### Biaxial strain in the (0001) plane and the density of Al2Ni2Cu3 (R3m)

The aim was to find the biaxial strain in the (0001) plane at which the density of Al2Ni2Cu3 (R3m) reached 7.23 g/cm³, within 0.01 g/cm³. Each run was a PET-OMat-S calculation in UPET 0.3.1. The calculations could be set up only at the following settings: -3, -2, -1 and 0 %.

A first run was made at 0 %, giving 6.95 g/cm³. The last value was too low. The next setting, -2 %, was taken from the side indicated by the fact that stretching a crystal usually lowers its density, and the run gave 7.14 g/cm³. A linear estimate from the last two runs put the target at about -2.9 %, so the next run was at -3 %, the closest setting available. It gave 7.23 g/cm³. Since this lay within the tolerance, the search was complete.